The question is at which biaxial strain in the (100) plane the mean nearest-neighbour distance of Sr2TaInO6 (C2/m) reaches 2.1165 Å, within 0.0007 Å. It is answered by PBEsol calculations in VASP. Only the settings 0, +1, +2 and +3 % can be used for the runs.

A first run at 0 % gives 2.1020 Å. It is known that stretching a crystal usually moves its atoms apart. With the current value too low, the search was therefore moved to +1 %, which gave 2.1073 Å.

About +2.7 % is obtained as a linear estimate from the last two runs. +3 % is the nearest setting available, and 2.1166 Å is found there. With this, the target of 2.1165 Å is met within the tolerance, and the search is ended.